The task is to find one of 13 crystals of space group C2/m that contain iodine whose density is 6.33 g/cm³, within 0.09 g/cm³. The density is obtained from calculations with PBE+D3(BJ) in VASP 6.6.1, made for a single candidate at a time. What is known in advance is the mean atomic mass of each candidate, set out below.

```
candidate,mean atomic mass (u)
BiI,167.9
Y2GeI2,100.8
InAuI4,136.6
BiI3,147.4
LiAsI4,98.2
Bi4AsTe4I,154.8
Ni3CuI8,104.6
YI3,117.4
SrPbI2Br2,118.1
CdHgI4,136.8
GaCuI2Br2,91.1
YCI,75.9
Sb4As3I3,109.3
```

In earlier results for crystals of space group C2/m that contain iodine, the mean atomic mass and the density have mostly risen together, so that a higher mean atomic mass points to a higher density. This serves as a guide for the search. For the first candidate, YI3, the density is found to be 4.68 g/cm³. Being too low, this points towards a higher mean atomic mass. The candidate BiI, with a mean atomic mass of 167.9 u, gives 7.07 g/cm³. Taking the last two results as lying on a straight line, one expects the target near a mean atomic mass of 152.3 u. We therefore calculate Bi4AsTe4I, whose mean atomic mass of 154.8 u is the closest left, and obtain 7.81 g/cm³. That Bi4AsTe4I moves the result away from the target runs against the rule of thumb and indicates that more than the mean atomic mass is involved. The search continues from here. Since the result exceeds the target, we turn to a lower mean atomic mass and take SrPbI2Br2, with 118.1 u, which gives 4.80 g/cm³. Joining the last two results by a straight line suggests a mean atomic mass of about 136.8 u for the target. Among the crystals not yet calculated, CdHgI4, with 136.8 u, lies nearest, and its result is 6.32 g/cm³. The value lies within the tolerance, so this is the crystal the search was meant to find.